Target: minimum optical phonon frequency of 160.66 cm⁻¹ for PtSe2 (CdI2 type), within 0.50 cm⁻¹. Setting to vary: biaxial strain in the (0001) plane. Calculations with LDA in SIESTA 5.4.2. The available settings are 0, +1, +2 and +3 %. Nothing in between can be run.

Initial setting 0 %. Got 169.87 cm⁻¹.

The value from the first run was too high. That run was already at an end of the available settings. So the search moves to the one side left. Next is +2 %, with 163.59 cm⁻¹.

A line through the last two points hits the target near +2.9 %. Closest option is +3 %. Got 160.39 cm⁻¹.

This meets the target of 160.66 cm⁻¹. Done after three runs.